## Selecting among crystals of three elements by their band gap

Among 9 crystals of three elements, we look for one with a band gap of 6.66 eV, within 0.20 eV, calculating the band gap with GLLB-SC in GPAW 26.7.0 for one candidate at a time. Before the calculations reported here, each structure was relaxed with PBEsol.

Below, the candidates are listed together with their known mean atomic mass.

| candidate | mean atomic mass (u) |
|---|---|
| AlGaO3 (P2_1) | 29 |
| HfSiO4 (Cmmm) | 45 |
| CdPb5Te6 (C2/m) | 160 |
| GeSn3O8 (C2/m) | 46 |
| TaCuS3 (Pnma) | 68 |
| SrWO4 (I4_1/a) | 56 |
| Pb2SeS (P-3m1) | 131 |
| AlIn2As3 (P3m1) | 80 |
| Ca2NCl (P-3m1) | 32 |

Among crystals of three elements, a higher mean atomic mass has mostly gone together with a smaller band gap in earlier results. This trend guides which candidate we try next.

The first candidate is GeSn3O8, with a band gap of 2.91 eV. The result falls short of the target, which points to a lower mean atomic mass. We therefore take AlGaO3 (29 u) and obtain 6.66 eV. This is within the tolerance of the target value, so this crystal is the one we were looking for, found after two runs.